Target: density of 10.090 g/cm³ (tolerance 0.300 g/cm³). Candidates: 12 crystals of two elements. Method: PET-OMat-S, UPET 0.3.1, one candidate per run. The following table lists the known mean atomic mass of each candidate.

| candidate | structure | mean atomic mass (u) |
|---|---|---|
| Fe13Co3 | P4/mmm | 56.42 |
| Si3Ge2 | Imm2 | 45.90 |
| CoAs | Pnma | 66.93 |
| Si3P4 | P-43m | 29.74 |
| Si2C | Fd-3m | 22.73 |
| Cu3Pt2 | P6_3/mmc | 116.16 |
| FeS | NiAs type | 43.95 |
| Zr2Ti3 | R-3m | 65.21 |
| Al9Pt2 | P2_1/c | 57.55 |
| FeCo3 | P4/mmm | 58.16 |
| AgMo | Cmmm | 101.91 |
| SiC | Iba2 | 20.05 |

Among crystals of two elements, a higher mean atomic mass has mostly gone with a higher density in earlier results, and the search uses this.

The search starts with Si3P4, which gives 2.626 g/cm³.

Too low. Next candidate with a higher mean atomic mass: Cu3Pt2 (116.16 u), result 11.958 g/cm³.

Linear estimate from the last two results: mean atomic mass ≈ 98.86 u. Nearest remaining candidate: AgMo (101.91 u), result 10.299 g/cm³.

The result matches 10.090 g/cm³, so this crystal is the one sought. The search ends after three runs.